Screening crystals that contain bromine by their band gap

We have 10 crystals that contain bromine. We want one with a band gap of 0.888 eV, give or take 0.200 eV. Each candidate is calculated separately with r2SCAN in the unnamed plane-wave code.

We already know the formation energy for every candidate from earlier calculations. Here they are.

```json
[
  {"candidate": "Cs2InPBr6 (P4/mmm)", "formation energy (eV/atom)": -1.2279},
  {"candidate": "Cs2CuPBr6 (P4/mmm)", "formation energy (eV/atom)": -1.1246},
  {"candidate": "Ag3IBr2 (P-3m1)", "formation energy (eV/atom)": -0.4894},
  {"candidate": "Cs2Pb2IBr5 (I4/mmm)", "formation energy (eV/atom)": -1.5445},
  {"candidate": "Ac4Br3ClO4 (I4mm)", "formation energy (eV/atom)": -3.4026},
  {"candidate": "K3Na2Br5 (I4/mmm)", "formation energy (eV/atom)": -1.9725},
  {"candidate": "Cs3La3Si2Br4 (Cc)", "formation energy (eV/atom)": -1.3218},
  {"candidate": "Hg2PBr (R-3m)", "formation energy (eV/atom)": -0.0402},
  {"candidate": "RbPbBr3 (Pnma)", "formation energy (eV/atom)": -1.5831},
  {"candidate": "Na2PdI2Br4 (I4/mmm)", "formation energy (eV/atom)": -0.9348}
]
```

We can use earlier results for crystals that contain bromine. In these, a higher formation energy usually comes with a smaller band gap. So the formation energy helps us choose.

The first candidate is Cs2CuPBr6. Its band gap comes out as 0.000 eV.

The value lies below the target. The next candidate should have a lower formation energy. RbPbBr3 has -1.5831 eV/atom, and it gives 3.218 eV.

A linear estimate from the last two results places the target near a formation energy of -1.2511 eV/atom. The closest remaining candidate is Cs2InPBr6, at -1.2279 eV/atom, giving 0.000 eV.

By a straight line through the last two points, the target lies near -1.3259 eV/atom in formation energy. Cs3La3Si2Br4 (-1.3218 eV/atom) is nearest and gives 0.880 eV.

This crystal is the one we wanted. The search ends after four runs.